From a set of 10 crystals that contain yttrium, a crystal with a band gap of 4.3 eV (tolerance 0.2 eV) is sought. The calculations are carried out with LDA in VASP 6.6.1, for one candidate at a time. All structures used here were previously relaxed with PBE.

The following table lists the candidates together with their mean atomic mass, which is already known.

\begin{tabular}{lrr}
\hline
candidate & structure & mean atomic mass (u) \\
\hline
YCoCu & Imma & 70.46 \\
YSc2F9 & P-3m1 & 29.15 \\
YAlO3 & cubic perovskite & 32.78 \\
LaYNi2Se6 & P4/mmm & 81.90 \\
La2YAlO6 & P4/mmm & 48.97 \\
Y2SiGeO7 & Cm & 35.50 \\
Y4MgScRh2 & R-3m & 78.84 \\
YSc2AlN4 & C2/m & 32.73 \\
KYC4 & C2/m & 29.34 \\
YAl3O6 & C2/m & 26.58 \\
\hline
\end{tabular}

For crystals that contain yttrium, previous results show a tendency for the band gap to be smaller where the mean atomic mass is higher. This is used to guide the search. The search begins with LaYNi2Se6, for which the calculated band gap is 0.0 eV. With the value too low, Y2SiGeO7 is chosen next for its lower mean atomic mass of 35.50 u. The calculation returns 4.2 eV. The result is within the tolerance, and the search ends with this crystal.